Search over pressure for a target volume per atom of HfTi2MoN4 (P3m1)

The aim is a volume per atom of 10.19 Å³ for HfTi2MoN4 (P3m1), within 0.01 Å³, and the pressure needed for it is determined by calculation (PBE, VASP 6.6.1). The choice of setting is confined to 0, 1.5, 3, 4.5 and 6 GPa, as runs cannot be performed anywhere else.

A first run was made at 6 GPa, giving 10.04 Å³. It is known that pressure lowers the volume per atom. As the current value is too low, 4.5 GPa is chosen for the next run, and a value of 10.09 Å³ is obtained. According to a straight line through the last two points, the target lies at about 1.5 GPa. A run at the nearest setting, 1.5 GPa, yielded 10.19 Å³. The result lies within the tolerance of the target, and no further runs are made. In total, three runs were required.